The question is what biaxial strain in the (0001) plane brings the volume per atom of ScZnAlO4 (R3m) to 10.54 Å³, give or take 0.02 Å³. It is settled by rigid-ion Morse calculations in LAMMPS. Runs are possible only at -3.6, -2.4, -1.2 and 0 %.

Starting at 0 %, the value comes out at 10.65 Å³. So far the result is too high. It is known that stretching a crystal usually gives it more volume. The search therefore moves to -2.4 %, which gives 10.40 Å³.

The last two runs, joined by a straight line, point to about -1.1 %. The run is made at -1.2 %, the nearest setting, and gives 10.53 Å³. That meets the target of 10.54 Å³ within the tolerance, so no further runs are needed.